Finding a specified band gap among crystals of three elements

The question is which of 12 crystals of three elements has a band gap of 1.255 eV, within 0.100 eV. We calculate the band gap for one candidate at a time, with PBE+D3(BJ) in GPAW 26.7.0. Before these calculations, all structures were relaxed with PBE. The following table gives the known mean atomic mass of the candidates.

```
candidate  structure  mean atomic mass (u)
AlGa3S6           Cm                  42.9
Sr3BiN         Pm-3m                  97.2
CeZnCu          Imm2                  89.7
In2PN           P3m1                  68.7
AlGaO3          C2/m                  28.9
Ga3Sb2P         Imm2                  80.6
Zn2SeS          P3m1                  60.4
AlIn3P4         Amm2                  61.9
Mg3ZnO4         Pmmm                  25.3
KBiO3            R-3                  59.2
GaInAs2        P-4m2                  83.6
ZnSiO3           R32                  28.3
```

Earlier results for crystals of three elements show that those with a higher mean atomic mass mostly have a smaller band gap. This guides the choice of the next candidate.

1. We start with Sr3BiN and obtain a band gap of 0.319 eV.
2. We are below the target and go to a lower mean atomic mass: the calculation for Ga3Sb2P, with a mean atomic mass of 80.6 u, yields 0.000 eV.
3. Ga3Sb2P does not follow the rule of thumb: its result lies further from the target. This shows that the mean atomic mass is not all that matters. The search continues. We are below the target and go to a lower mean atomic mass: the calculation for KBiO3, with a mean atomic mass of 59.2 u, yields 1.228 eV.

The search is complete: this is the crystal we were after, found after three runs.